For TaNbSb2O10 (Pm), the minimum direct gap depends on the biaxial strain in the (100) plane. Runs with PBE in CP2K are used to find where it equals 1.821 eV, within 0.040 eV. Before these calculations, the structures were relaxed with PBEsol. Calculations can be run only at the settings -1.5, -0.75, 0, +0.75 and +1.5 %.

We begin at -1.5 %. The result is 2.115 eV.

The opening run sat at one end of the range of settings. Its value is too high. This leaves only the settings on one side. The search continues with -0.75 %, which yields 1.910 eV.

The target is still ahead. The next setting, +0.75 %, gives 1.530 eV.

The results at -0.75 % and +0.75 % bracket the target. A run at 0 %, which lies between them, yields 1.717 eV.

The settings -0.75 % and 0 % are neighbours in the list of those available. The target of 1.821 eV lies between their results. Neither result falls within the tolerance. The closer of the two is -0.75 %, with 1.910 eV. A straight line between the two results reaches the target at about -0.40 %.